Candidates: 14 crystals of space group C2. Target formation energy: −1.889 eV/atom, within 0.090 eV/atom. Method: r2SCAN in VASP, one candidate at a time. Earlier calculations supply the mean nearest-neighbour distance for each candidate. The table below gives them.

```
candidate         mean nearest-neighbour distance (Å)
Ba3CaPd2O6                                       2.21
Si2GeCO8                                         1.53
Ge3Sn3N8                                         1.89
Si2GeSnO8                                        1.66
Al2GaAg3Se6                                      2.47
Cd2As3P                                          2.44
Ga2In3P5                                         2.42
Si4GeSnO12                                       1.64
Mg2Ag4GeSnSe8                                    2.52
Fe4SeS5                                          2.24
Sc2In2P3F3                                       2.26
ZrTiN2                                           2.16
ZrTiFe2Pb2Bi2O12                                 2.00
Ge7Sn5                                           2.59
```

Earlier results for crystals of space group C2 show a trend. Those with a larger mean nearest-neighbour distance mostly have a higher formation energy. This guides the choice.

ZrTiFe2Pb2Bi2O12 is calculated first. It gives −2.048 eV/atom. The value lies below the target. A candidate with a larger mean nearest-neighbour distance is needed. ZrTiN2, at 2.16 Å, gives −1.924 eV/atom. This is the crystal that was looked for. The search took two runs.